Among 12 crystals that contain niobium, which one has a formation energy of -0.48 eV/atom, within 0.10 eV/atom? To answer this, we calculate the formation energy with MACE-MPA-0 in MACE 0.3.16, one candidate after another. Each candidate's mean nearest-neighbour distance is available from earlier calculations. These values appear in the table that follows.

```
candidate            mean nearest-neighbour distance (Å)
Lu4NbAlO10 (Cc)                                   1.9357
NbInO4 (P-4m2)                                    2.0424
NbCo2 (cubic Laves)                               2.5203
ZrTa2NbSi3Ge (Pm)                                 2.5710
Nb4VCr2N7 (C2/m)                                  2.0876
HfTiNb2Si4 (R3m)                                  2.5583
TaNbO4 (P2_1/c)                                   2.0372
Nb6InSn (Pm-3)                                    2.7456
NbB2 (P6/mmm)                                     2.0250
Hf3Nb2C5 (R-3m)                                   2.2869
Ta2NbN3 (P-6)                                     2.0657
NbVCN (P3m1)                                      2.1283
```

Earlier results suggest a rule that holds for crystals that contain niobium. Where the mean nearest-neighbour distance is larger, the formation energy is mostly higher as well. We follow this rule in choosing candidates.

A first calculation, for TaNbO4, gives a formation energy of -2.69 eV/atom. This is too low. The next candidate should have a larger mean nearest-neighbour distance. We take HfTiNb2Si4, with a mean nearest-neighbour distance of 2.5583 Å. It gives -0.38 eV/atom. This crystal meets the requirement, and the search ends.